The question is which of 10 crystals of space group P4/mmm that contain iodine has a Young's modulus of 40.2 GPa, within 0.9 GPa. The Young's modulus is calculated with PBEsol in Quantum ESPRESSO, one candidate at a time. The following table collects the mean nearest-neighbour distance of each candidate from earlier calculations.

```
candidate,mean nearest-neighbour distance (Å)
Li2ICl,2.754
Rb2IBr,3.544
K2ICl,3.338
LaSc2S4I,2.582
MgZr2IN3,2.299
KNaI2,3.367
Na2ICl,3.030
Rb2IF,3.403
Na2IBr,3.094
K2IBr,3.388
```

Earlier results for crystals of space group P4/mmm that contain iodine show that those with a larger mean nearest-neighbour distance mostly have a lower Young's modulus, and this guides the choice of candidates.

First, Rb2IF is calculated, giving a Young's modulus of 17.9 GPa.

A value that is too low calls for a smaller mean nearest-neighbour distance, so Na2IBr, whose mean nearest-neighbour distance is 3.094 Å, is calculated next, giving 25.8 GPa.

A linear estimate from the last two results places the target near a mean nearest-neighbour distance of 2.531 Å. The closest remaining candidate is LaSc2S4I (2.582 Å), which yields 40.0 GPa.

The search therefore ends here, with this crystal as the one sought.